Which of 11 crystals of space group P-43m reaches a bulk modulus of 81 GPa, within 3 GPa? We compute candidates one by one using PET-OMAD-S in UPET 0.3.1. Below, the table gives each candidate with its mean nearest-neighbour distance from earlier calculations.

```
candidate    mean nearest-neighbour distance (Å)
Ga4AsP3                                    2.372
Si3Ge4Pb                                   2.455
In3BP4                                     2.223
ZrSn3C4                                    2.182
Lu3ScAu4Sn4                                2.815
Al3GaP4                                    2.364
B4AsN3                                     1.689
LuSc3Au4Sn4                                2.784
Si4Ge3Sn                                   2.433
Y3GaN4                                     2.116
Cd4Te3Se                                   2.719
```

For crystals of space group P-43m, earlier results link a larger mean nearest-neighbour distance to a lower bulk modulus in most cases. That guides which candidate comes next. B4AsN3 goes first, with a bulk modulus of 264 GPa. That is too high, so we move to a crystal with a larger mean nearest-neighbour distance: Cd4Te3Se, at 2.719 Å. It gives 43 GPa. The linear estimate from the last two results points to a mean nearest-neighbour distance near 2.542 Å. The closest remaining candidate is Si3Ge4Pb, at 2.455 Å. Result: 66 GPa. From the last two results, a straight line places the target at a mean nearest-neighbour distance of about 2.283 Å. In3BP4, with 2.223 Å, lies closest and yields 80 GPa. That settles it. This crystal is the one sought, found after four runs.